## Searching crystals of three elements for a target minimum direct gap

Goal: find which of 13 crystals of three elements comes to a minimum direct gap of 0.908 eV, within 0.200 eV. I ran revTPSS in VASP, one candidate after another. All structures come from an earlier relaxation with PBEsol. This table gives the mean atomic mass of each candidate, known before the search.

| candidate | structure | mean atomic mass (u) |
|---|---|---|
| CaSb2O6 | P-31m | 42.18 |
| Zr3HfO8 | Pm | 48.35 |
| Al3In2Sb5 | R3m | 91.94 |
| LiYSe2 | R-3m | 63.45 |
| Sc2GaN3 | Immm | 33.61 |
| InAlN2 | P-4m2 | 42.45 |
| In2AsP | P3m1 | 83.88 |
| LiAlO2 | P4_12_12 | 16.48 |
| ScNbO4 | P-4m2 | 33.64 |
| Li8PbO6 | R-3 | 23.91 |
| Si3SnO8 | C2 | 27.58 |
| LiVF3 | R-3 | 22.98 |
| AlBO3 | R-3c | 17.16 |

The choice follows a trend seen earlier among crystals of three elements, where a higher mean atomic mass mostly goes with a smaller minimum direct gap. First candidate: AlBO3, with 6.150 eV. Too high. I moved to Al3In2Sb5, whose mean atomic mass is higher at 91.94 u, and got 0.826 eV. This crystal fits the target within the tolerance, and I stopped the search after two runs.